**Screening of tin-doped crystals for a target maximum gap near the Fermi level**

Which of 13 tin-doped crystals has a maximum gap near the Fermi level of 3.7 eV, within 0.1 eV? The maximum gap near the Fermi level is calculated with PBE in VASP 6.6.1, one candidate at a time. Earlier calculations give the distance to the site's neighbours of each candidate:

| candidate | crystal structure | defect | mean distance to neighbours (Å) |
|---|---|---|---|
| Sc2AlInO6 | R3 | Sn-doped, cell of 40 atoms | 2.29 |
| AlInP2 | Cm | Sn-doped, cell of 32 atoms | 2.59 |
| YSc2InN4 | I4/mmm | Sn-doped, cell of 32 atoms | 2.33 |
| Mg2SiO4 | spinel | Sn-doped, cell of 56 atoms | 1.97 |
| GaP | zinc blende | Sn-doped, cell of 32 atoms | 2.56 |
| TaSbO5 | Pm | Sn-doped, cell of 28 atoms | 2.06 |
| VCoSi | half-Heusler | Sn-doped, cell of 24 atoms | 2.46 |
| Li2AlGaO4 | C222_1 | Sn-doped, cell of 32 atoms | 2.09 |
| AlNi2SbO6 | R3 | Sn-doped, cell of 40 atoms | 2.10 |
| AlGaInP3 | P3m1 | Sn-doped, cell of 24 atoms | 2.54 |
| NaLiNb2O6 | R3 | Sn-doped, cell of 40 atoms | 2.06 |
| Al5InN6 | P31m | Sn-doped, cell of 36 atoms | 2.15 |
| RbGa3 | I-4m2 | Sn-doped, cell of 24 atoms | 2.73 |

For tin-doped crystals, earlier results link a larger distance to the site's neighbours to a smaller maximum gap near the Fermi level in most cases. The choice of the next candidate follows this trend.

For the first candidate, Sn-doped AlGaInP3, the maximum gap near the Fermi level comes out as 1.1 eV.

Too low, so the search moves to a smaller distance to the site's neighbours. The choice is Sn-doped Mg2SiO4, with 1.97 Å, which gives 3.7 eV.

Its result meets the target of 3.7 eV within the tolerance, and the search among the crystals ends.